At which thickness of a film with (10-10) faces does the density of states near the Fermi level of TiNbAlC (P-3m1) reach 0.640 states/eV per atom, within 0.005 states/eV per atom? Calculations with PBEsol in VASP answer this. The runs are limited to 5.3, 8, 10.6 and 13.3 Å.

At 13.3 Å, the first run yields 0.564 states/eV per atom. The first run sat at the edge of the available settings. Its value came out too low. All remaining candidates lie on one side, and 8 Å is next. It yields 0.655 states/eV per atom. Since the target falls between the results at 8 Å and 13.3 Å, 10.6 Å comes next. There the value is 0.642 states/eV per atom. This is close enough to the target of 0.640 states/eV per atom. The search is complete.